Dependence of the mean nearest-neighbour distance of TiAl3 (I4/mmm) on biaxial strain in the (001) plane

The aim is to find the biaxial strain in the (001) plane at which the mean nearest-neighbour distance of TiAl3 (I4/mmm) reaches 2.7190 Å, within 0.0030 Å. Calculations with PBEsol in VASP are used to answer this. Runs can be carried out at -0.75, 0, +0.75 and +1.5 %, and at no other settings.

The first run, at 0 %, gives 2.6980 Å. It is known that stretching a crystal usually moves its atoms apart. With the current value too low, the search therefore continues at +0.75 %, where the result is 2.7183 Å. With this value inside the tolerance, no further runs are needed.